Which of 13 crystals of space group Pm has a minimum direct gap of 1.9 eV, within 0.1 eV? We calculate the minimum direct gap of one candidate at a time with GLLB-SC in GPAW. We take the structures as relaxed with PBE and do not relax them again.

The following table gives the known mean atomic mass of each candidate.

```
candidate      mean atomic mass (u)
GeSnTe2                         112
MgHg3SeS3                       100
Pb2TeS                          144
ScGa2BP4                         40
Zn2Cd2SeS3                       66
AlGa3In4As2P6                    64
ScGa2BAs4                        62
Cd3HgSe2S2                       95
ScGa2BN4                         31
Si2PbN4                          46
Zr3Si3N8                         34
Hf5GeN8                          77
AlGa6InP8                        50
```

Earlier results for crystals of space group Pm show that those with a higher mean atomic mass mostly have a smaller minimum direct gap. This trend guides the choice of candidates.

GeSnTe2 goes first, with a minimum direct gap of 0.4 eV. To raise the value, we try Zn2Cd2SeS3, with a mean atomic mass of 66 u, which is lower. It returns 1.9 eV. The result meets the target of 1.9 eV, so this crystal is the answer.